Selecting from crystals of four elements by volume per atom

Which of 12 crystals of four elements has a volume per atom of 12.5 Å³, within 0.3 Å³? The volume per atom is calculated with PBE+U in VASP, one candidate at a time.

For each candidate, the mean atomic mass is already available:

```
candidate    structure  mean atomic mass (u)
Ti2VTl6F18       P-3m1                  63.5
Ba2ErVO6         Fm-3m                  58.9
Mn2Cu3SbO6        C2/m                  43.2
Sr8CaEuSi6        I4/m                  66.3
MgCr8Fe3O16      P-4m2                  30.8
Ba3Cr2O5F2      I4/mmm                  52.8
GdNi7Ag2Au2       R-3m                  98.1
KNa3Ni4F12          Pm                  28.5
KHf2FeF11           Cm                  44.1
MnRe6Pb2O18       R-3m                  69.4
NaCaCrF6         P-31c                  25.5
MnAg2SiO5       P4/nmm                  42.1
```

Previous results for crystals of four elements suggest a link: a higher mean atomic mass mostly comes with a larger volume per atom. The choice of candidates follows this. For a start, MgCr8Fe3O16 is taken. Its volume per atom is 11.1 Å³. Since the value is too low, MnAg2SiO5 is chosen next for its higher mean atomic mass, 42.1 u. It gives 12.7 Å³. The result meets the target value 12.5 Å³. This crystal is the one sought, found after two runs.